# A crystal with a given elastic constant C11 among crystals of three elements

Which of 14 crystals of three elements has an elastic constant C11 of 393 GPa, within 10 GPa? The elastic constant C11 is calculated with PBEsol in the unnamed code, one candidate at a time.

Each candidate's mean nearest-neighbour distance, taken from earlier calculations, is listed below.

| candidate | mean nearest-neighbour distance (Å) |
|---|---|
| Y2CuO4 (I4/mmm) | 2.09 |
| In6BSb7 (R3) | 2.62 |
| GaIn6P7 (R3) | 2.48 |
| Al4CuW (I4/mmm) | 2.58 |
| Al3Ni2Rh (P4/mmm) | 2.50 |
| TaAgO3 (cubic perovskite) | 2.14 |
| GaIn5Sb6 (P3m1) | 2.78 |
| Sc2CuO4 (I4/mmm) | 1.99 |
| YIn3C3 (P6_3/mmc) | 2.30 |
| LiTaO3 (cubic perovskite) | 2.13 |
| Si4SnC5 (P3m1) | 1.90 |
| InPO4 (I4_1/amd) | 1.66 |
| TiVC (P4/nmm) | 2.01 |
| ScTl3C3 (P6_3/mmc) | 2.33 |

Guide: for crystals of three elements, earlier results show a lower elastic constant C11 mostly where the mean nearest-neighbour distance is larger. Start with Si4SnC5: 424 GPa. Too high, hence Sc2CuO4, with mean nearest-neighbour distance 1.99 Å, which is larger. It gives 393 GPa. This is the crystal sought. The search took two runs.